The aim is to find the pressure for which MoP (WC type) has a density of 7.340 g/cm³, with a tolerance of 0.020 g/cm³. Each run is a calculation with PBE in Quantum ESPRESSO 7.5. Calculations are available only at the following settings: 0, 2.5, 5 and 10 GPa.

The search begins with a run at 0 GPa. The result is 7.262 g/cm³. The value so far is too low. Since pressure raises the density, the next run moves to 2.5 GPa, which gives 7.345 g/cm³.

This meets the target within the tolerance. In total the search took two runs. An interpolation between the runs suggests that exactly 7.340 g/cm³ corresponds to about 2.35 GPa.